The aim is the strain along [0001] under uniaxial stress at which Si3Ge3N8 (R3) has a minimum direct gap of 3.006 eV (tolerance 0.005 eV). Runs were done with LDA in CP2K. Before these calculations, all crystal structures were relaxed with PBE. There are no runs outside -0.5, 0, +0.5 and +1 %, so intermediate settings cannot be checked.

Starting at +1 % gives 2.907 eV. Too low at the extreme setting means the remaining settings are all on one side. The next run uses 0 % and returns 2.983 eV. The last two runs, joined by a straight line, reach the target at roughly -0.30 %. At -0.5 %, the nearest possible setting, the result is 3.007 eV. This meets the target within the tolerance. Total: three runs.